At which pressure does the minimum direct gap of TlPbI3 (cubic perovskite) reach 0.5 eV, within 0.1 eV? We answer this with PBE calculations in Quantum ESPRESSO. Calculations exist for 0, 2, 4 and 6 GPa and for no other settings.

First run: 0 GPa, giving 1.4 eV. The first run used an end setting and gave a value that was too high. Only settings on one side remain. The next is 4 GPa, which gives 0.8 eV. The linear estimate is about 6.0 GPa. We use 6 GPa, the nearest setting, and obtain 0.5 eV. The result meets the tolerance. We stop here.